# Finding the biaxial strain in the (001) plane that gives Yb2SO (P4/mmm) a chosen strain normal to the plane

This section determines the biaxial strain in the (001) plane that brings the strain normal to the plane of Yb2SO (P4/mmm) to −0.3 % within 0.1 %. The calculations use PBEsol in VASP. Our calculations admit no settings other than -2, -1, +1 and +2 %.

At −2 %, the starting point, the calculation yields 0.5 %. The value so far is too high. Since a crystal that is stretched in a plane usually gets thinner across it, the next run moves to −1 %, which gives 0.2 %. Drawing a straight line through the last two results, we expect the target at about +0.7 %. The nearest setting we can use is +1 %, which yields −0.2 %. The result is close enough to the target of −0.3 %, so no further run is needed.

For reference, the next table gathers all of these runs in the sequence in which they were performed.

| strain (%) | normal strain (%) |
|---|---|
| −2 | 0.5 |
| −1 | 0.2 |
| 1 | −0.2 |